For ZrC (rock salt), we look for the share of C replaced by N that gives a mean nearest-neighbour distance of 2.34 Å, to within 0.01 Å. Each run is a PBEsol calculation in VASP. Only the settings 0, 25, 50, 75 and 100 % are open to calculation, and no values in between can be tried.

The first run, at 50 %, gives 2.30 Å. Too low, then. One point says nothing about direction, so we add a run at 25 % and obtain 2.32 Å. Since we are closer but not yet there, the next run goes further, to 0 %. It gives 2.34 Å. This result lies within the tolerance, which completes the search.